### Which share of P replaced by As brings the formation energy of MgGeP2 (I-42d) to a set value

The task is to find the share of P replaced by As at which the formation energy of MgGeP2 (I-42d) reaches -0.2958 eV/atom, within 0.0030 eV/atom. We answer it with SevenNet-0 calculations in SevenNet. Calculations are available only at 0, 25, 50, 75 and 100 %, so the answer has to be chosen from among these settings.

We begin at 0 % and obtain -0.3257 eV/atom. We started at one end of the available settings, and the value there is too low. Only the settings on the opposite side can help, so the next run uses 50 % and yields -0.3140 eV/atom. The last step went the right way but not far enough, so the next run is at 75 %, further on. It gives -0.3038 eV/atom. Drawing a straight line through the last two results, we expect the target near 95 %. We therefore run at 100 %, the closest available setting, and obtain -0.2892 eV/atom. Since no further setting lies between 75 % and 100 %, and neither of their results is within the tolerance of the target, no setting satisfies the condition. The closest is 100 %, which gives -0.2892 eV/atom. Linear interpolation between the two results suggests that -0.2958 eV/atom would be met at about 89 %.